At which number of layers does the minimum direct gap of SnS2 (CdI2 type) reach 3.23 eV, within 0.01 eV? Calculations with PBE0@PBE in GPAW 26.7.0 can answer this. These calculations start from structures that were already relaxed with PBE+D3(BJ). Runs were possible at a fixed set of settings only. These were 1, 2, 3 and 5 layers.

The first run is at 2 layers. It gives 3.26 eV. The result is above the target. We need a second point to learn the direction. At 3 layers, we get 3.23 eV. The target is reached, and the search ends after two runs.